Using SevenNet-0 in SevenNet 0.13.0, candidates from 11 crystals of space group P-4m2 are calculated one after another until one has a volume per atom of 23.55 Å³, within 0.60 Å³.

The candidates and their known mean atomic masses:

```
candidate,mean atomic mass (u)
SiGe2Sn,73
Hf3TiO8,59
YNbO4,41
InBN2,38
FeNi3Pd3Pt,93
CuSbTe2,110
TiSi2SnO8,29
HfSn3O8,55
LuNbO4,55
Mg2CuAgAs2,62
LuTaSe4,112
```

The choice is guided by earlier results for crystals of space group P-4m2: where the mean atomic mass is higher, the volume per atom is mostly larger as well. YNbO4 is run first and yields 11.66 Å³. To bring the value up, FeNi3Pd3Pt follows, whose mean atomic mass of 93 u is higher. Result: 13.44 Å³. Too low. Next comes LuTaSe4, with a higher mean atomic mass of 112 u, giving 23.31 Å³. This is the crystal that was sought, and the search ends.